Calculations with SevenNet-l3i5 in SevenNet are used to determine the share of Sr replaced by Ca at which Sr2ScRuO6 (R-3) has a mean nearest-neighbour distance of 2.078 Å, within 0.002 Å. Calculations are available only at 0, 25, 50, 75 and 100 %, so the question can be answered only for these settings.

At 50 %, the initial calculation yields 2.082 Å. A second run at 0 % serves to find the direction, as the first value is too high. This run yields 2.109 Å. Reversing direction after the wrong step, the next run is made at 75 % and yields 2.070 Å. The target 2.078 Å falls between the results for 50 % and 75 %, which are adjacent settings. Both miss the tolerance. Closest: 50 %, at 2.082 Å. A straight line between the two results crosses the target near 58 %.

The runs described above are listed below in the order in which they were carried out.

```
share replaced (%)  mean nearest-neighbour distance (Å)
50                                                2.082
0                                                 2.109
75                                                2.070
```